Calculations with PET-MAD-S 1.6 in UPET are used to determine the biaxial strain in the (0001) plane at which the in-plane stress of Ba2TaBiO6 (R-3) equals -2.15 GPa, within 0.50 GPa. Only a limited set of settings is available for the calculations, namely -2, -1, +1 and +2 %.

A starting value of 2.25 GPa is obtained at +1 %.

It is known that more stretching needs more tensile stress. With the current value too high, the setting is therefore moved to -2 %, and -4.56 GPa is obtained.

If the last two points are joined by a straight line, the target is met at roughly -0.9 %. At -1 %, the nearest setting that can be used, the result is -2.34 GPa.

The result agrees with the target within the tolerance, so the search is stopped after three runs.